## Finding the biaxial strain in the (001) plane that gives Nb2O5 (C2/m) a chosen mean nearest-neighbour distance

Calculations with PET-MAD-S 1.6 in UPET 0.3.1 are used to find at which biaxial strain in the (001) plane the mean nearest-neighbour distance of Nb2O5 (C2/m) equals 1.837 Å, within 0.001 Å. Calculations are available only at -3.6, -2.4, -1.2 and 0 %.

At 0 %, the first calculation gives 1.857 Å.
So far the value is too high. It is known that stretching a crystal usually moves its atoms apart, and this points to -1.2 % as the next setting. The calculation there gives 1.849 Å.
The last step helped but fell short, so -2.4 %, further on, comes next. It yields 1.843 Å.
On a straight line through the last two runs, the target falls at roughly -3.6 %. The next run is therefore at -3.6 %, which gives 1.837 Å.
That is close enough to the target of 1.837 Å, and the search stops here.